Among 11 crystals that contain zinc, one is sought whose minimum direct gap equals 5.619 eV, to within 0.200 eV. Candidates are calculated one after another with HSE06@PBE, using GPAW. The atomic positions and cell shapes were taken from earlier relaxations carried out with PBE.

For all candidates, the mean atomic mass is available beforehand and appears in the table that follows.

```json
[
  {"candidate": "CaZnIN (R3m)", "mean atomic mass (u)": 61.59},
  {"candidate": "ZnCdSnO4 (Pmma)", "mean atomic mass (u)": 51.50},
  {"candidate": "ZnHgC2O6 (R-3)", "mean atomic mass (u)": 38.60},
  {"candidate": "ZnCd2PbSe4 (P3m1)", "mean atomic mass (u)": 101.66},
  {"candidate": "Zn5CdO6 (P3m1)", "mean atomic mass (u)": 44.61},
  {"candidate": "ZnCO3 (R-3c)", "mean atomic mass (u)": 25.08},
  {"candidate": "ZnS (wurtzite)", "mean atomic mass (u)": 48.72},
  {"candidate": "ZnSnO2 (R3m)", "mean atomic mass (u)": 54.02},
  {"candidate": "MgZn2Te3 (P3m1)", "mean atomic mass (u)": 89.64},
  {"candidate": "ZnIn2O4 (spinel)", "mean atomic mass (u)": 51.29},
  {"candidate": "CaZn5O6 (P31m)", "mean atomic mass (u)": 38.58}
]
```

Prior results for crystals that contain zinc suggest that the minimum direct gap is mostly smaller where the mean atomic mass is higher, and the search makes use of this relation. The first calculation concerns ZnCdSnO4 and yields a minimum direct gap of 1.957 eV. As the result is too low, ZnCO3 is chosen next, its mean atomic mass of 25.08 u being lower. It produces 6.581 eV. Joining the last two results by a straight line indicates a mean atomic mass of roughly 30.58 u for the target. The nearest remaining candidate is CaZn5O6 (38.58 u), which gives 2.868 eV. Taken together with the guiding rule, the results place the mean atomic mass of the desired crystal between 25.08 u and 38.58 u, in keeping with the target of 5.619 eV. No candidate yet to be examined has a mean atomic mass in this range, and the search therefore concluded without a result. Of the crystals computed, ZnCO3 came closest, with 6.581 eV.